Search among crystals that contain fluorine for a target bulk modulus

Which of 10 crystals that contain fluorine has a bulk modulus of 102.4 GPa, within 2.0 GPa? The bulk modulus is calculated with r2SCAN in VASP, one candidate at a time.

The table gives the volume per atom of every candidate from earlier calculations.

| candidate | volume per atom (Å³) |
|---|---|
| CuSnPF (P4/mmm) | 17.176 |
| CsCaF3 (cubic perovskite) | 18.485 |
| LaCN2F (Cmcm) | 13.235 |
| CaCdF4 (P4/mmm) | 13.334 |
| CuPbPF (P4/mmm) | 18.850 |
| RbF (rock salt) | 22.376 |
| HgF2 (fluorite) | 14.341 |
| CuGePF (P4/mmm) | 14.621 |
| CaF2 (Pnma) | 12.336 |
| MnTlF3 (cubic perovskite) | 15.186 |

For crystals that contain fluorine, earlier results link a larger volume per atom to a lower bulk modulus in most cases. The choice follows this rule. First candidate: CuGePF. Its bulk modulus comes out as 89.4 GPa. The value falls short of the target, so the next candidate has a smaller volume per atom. LaCN2F, at 13.235 Å³, gives 106.0 GPa. Drawing a straight line through the two most recent results points to a volume per atom of roughly 13.536 Å³. Among the candidates left, CaCdF4 lies closest, at 13.334 Å³, and its calculation returned 102.0 GPa. This meets the target within the tolerance, so the search ends here with this crystal.